My aim was to find the biaxial strain in the (100) plane for which the in-plane stress of SrH4O3 (Pmc2_1) comes to -0.717 GPa with an accuracy of 0.100 GPa. I did this with optB88-vdW in SIESTA 5.4.2. Runs were possible only at -1.6, -0.8, +0.8 and +1.6 %, so I had to choose from these values.

I started at +0.8 % and got 0.683 GPa. Because more stretching needs more tensile stress, and my value was too high, I tried -1.6 % next and obtained -1.411 GPa.

I drew a straight line through my last two results, which crosses the target near -0.80 %. The nearest setting available was -0.8 %, giving -0.708 GPa. Because this result is within the tolerance of the target, I did not need any further runs.